Finding the pressure that gives Cs2HgBiF6 (Fm-3m) a wanted density

The task: find the pressure at which Cs2HgBiF6 (Fm-3m) has a density of 6.381 g/cm³, to within 0.030 g/cm³. Each run is a PET-MAD-S 1.6 calculation in UPET. The choice is limited to 0, 1, 2, 3 and 4 GPa, the only settings at which runs can be made.

A first run at 2 GPa gives 6.166 g/cm³. So far the result is too low. We know that pressure raises the density, so we move to 3 GPa and get 6.316 g/cm³.

That step went the right way but not far enough, so we go on to 4 GPa. It gives 6.463 g/cm³. The target of 6.381 g/cm³ lies between the results for 3 GPa and 4 GPa, yet both miss the tolerance. We therefore report 3 GPa, the closer one, with 6.316 g/cm³. Drawing a line between the two results, we would reach the target near 3.4 GPa.